The task is to find the share of Pb replaced by Mg at which the Young's modulus of PbS (rock salt) reaches 105.8 GPa, within 3.0 GPa. We answer this with PBEsol calculations in VASP. The workflow can run calculations only at 0, 25, 50, 75 and 100 %.

A first run at 50 % yields 94.2 GPa. The value is too low. With only one run we cannot tell the direction, so we try 25 % next and get 87.3 GPa. The linear estimate from the last two runs is about 92 %, so the next run is at 100 %, the nearest available setting. It gives 134.3 GPa. The runs at 50 % and 100 % fall on either side of the target. At 75 %, which lies between them, the result is 107.2 GPa. Since this is close enough to 105.8 GPa, within the tolerance, no further runs are needed. The search took four runs in total.